Which of 10 crystals of four elements has a minimum direct gap of 5.457 eV, within 0.100 eV? The minimum direct gap is calculated for one candidate at a time. The calculations use G0W0@r2SCAN in VASP. Before these calculations, the structures were relaxed. The method for that step was HSE06.

The table below shows the known mean atomic mass of each candidate.

```json
[
  {"candidate": "LaAlAu2O4", "structure": "C2/m", "mean atomic mass (u)": 77.98},
  {"candidate": "TaNb3Ga4O16", "structure": "C2", "mean atomic mass (u)": 41.44},
  {"candidate": "BaZrAl2O6", "structure": "R32", "mean atomic mass (u)": 37.85},
  {"candidate": "Sc3Al3WO12", "structure": "R3", "mean atomic mass (u)": 31.14},
  {"candidate": "Sc3Ga3WO12", "structure": "R3", "mean atomic mass (u)": 37.89},
  {"candidate": "Sc3In3WO12", "structure": "R3", "mean atomic mass (u)": 45.01},
  {"candidate": "Cu2ZnSnS4", "structure": "I-4", "mean atomic mass (u)": 54.93},
  {"candidate": "Cd4SiSnO8", "structure": "P2/m", "mean atomic mass (u)": 51.74},
  {"candidate": "Al2CuAsSe2", "structure": "I-4m2", "mean atomic mass (u)": 58.40},
  {"candidate": "AlGa2As2P", "structure": "Imm2", "mean atomic mass (u)": 57.87}
]
```

Among crystals of four elements, a higher mean atomic mass mostly goes with a smaller minimum direct gap. Earlier results show this. We use it to pick the next candidate. Start with Sc3Ga3WO12. The calculation gives 5.250 eV. The value is too low. The next crystal, BaZrAl2O6, has a lower mean atomic mass: 37.85 u. It gives 4.925 eV. This step went the wrong way. BaZrAl2O6 was chosen for its mean atomic mass, but the result moved away. The mean atomic mass alone does not decide. The search continues. To bring the result up, a crystal with a lower mean atomic mass is needed, and Sc3Al3WO12, with a mean atomic mass of 31.14 u, gives 5.494 eV. That is close enough to 5.457 eV. So this crystal is the answer. It took three runs.